**Locating a chosen longitudinal speed of sound among crystals that contain boron**

This search looks for a longitudinal speed of sound of 6.443 km/s, within 0.200 km/s, among 9 crystals that contain boron. Each candidate is calculated in turn with PET-MAD-S 1.6 in UPET. Each candidate is listed with its known mean atomic mass.

| candidate | mean atomic mass (u) |
|---|---|
| B2PN (P-4m2) | 17 |
| B4SbAsP2 (Cm) | 38 |
| InBP2 (P-4m2) | 47 |
| InB2P3 (R3) | 38 |
| GaWB (Cmcm) | 88 |
| Ga2B3N5 (Cm) | 24 |
| AlGaB2N4 (P3m1) | 22 |
| MoB2 (P6_3/mmc) | 39 |
| GaBAsP (Pmm2) | 47 |

Previous results on crystals that contain boron indicate that the longitudinal speed of sound is mostly lower where the mean atomic mass is higher. The search relies on this trend.

1. Our first candidate, AlGaB2N4, yields 10.218 km/s.
2. This exceeds the target. The next candidate has a higher mean atomic mass. We choose InBP2, with 47 u, which yields 6.407 km/s.

It matches 6.443 km/s within the tolerance. The search ends after two runs.